# A target work function among sheets that contain hafnium

Calculations with PBE in VASP 6.6.1 search 11 sheets that contain hafnium for a work function of 5.487 eV, within 0.050 eV. One candidate is calculated at a time.

For each candidate, the mean nearest-neighbour distance was calculated earlier. These values appear below.

\begin{tabular}{lr}
\hline
candidate & mean nearest-neighbour distance (Å) \\
\hline
Hf2VSe6 & 2.6044 \\
HfSnSe3S & 2.6529 \\
HfTiSe4 & 2.6037 \\
Hf4Te3Se2S3 & 2.6481 \\
ZrHfTaSe6 & 2.6394 \\
Hf2TiTe3Se3 & 2.6966 \\
HfSnSeS3 & 2.5818 \\
HfGeSe3S & 2.5726 \\
Hf3TeSe5 & 2.6982 \\
HfWSe4 & 2.5925 \\
ZrHfTa2Se8 & 2.6318 \\
\hline
\end{tabular}

For sheets that contain hafnium, earlier results link a larger mean nearest-neighbour distance with a smaller work function in most cases. The choice of the next candidate followed this rule.

The search starts with Hf2TiTe3Se3. The result is 4.925 eV.

This is too low. A crystal with a smaller mean nearest-neighbour distance is next. This is Hf4Te3Se2S3, with a mean nearest-neighbour distance of 2.6481 Å. It gives 4.938 eV.

This falls short of the target. HfTiSe4 is chosen next, since its mean nearest-neighbour distance of 2.6037 Å is smaller. The result is 5.305 eV.

A straight line through the last two results puts the target at a mean nearest-neighbour distance of about 2.5817 Å. Of the remaining candidates, HfSnSeS3 comes nearest, with 2.5818 Å. It gives 6.240 eV.

The value is too high. The search moves to a larger mean nearest-neighbour distance. HfWSe4, with 2.5925 Å, gives 5.525 eV.

The crystal meets the condition. The search took five runs.